### Finding the pressure that gives PbS (CsCl type) a target mean nearest-neighbour distance

Which pressure brings the mean nearest-neighbour distance of PbS (CsCl type) to 3.08 Å, within 0.01 Å? Calculations with r2SCAN+D3(BJ) in GPAW 26.7.0 can answer this. Runs are possible at 0, 1.5, 3 and 6 GPa and at no other settings.

At 0 GPa, the calculation gives 3.12 Å. At this point the result is too high. It is known that pressure usually brings the atoms closer together, so the search moves to 3 GPa. This gives 3.08 Å. The result is within the tolerance, which ends the search after two runs.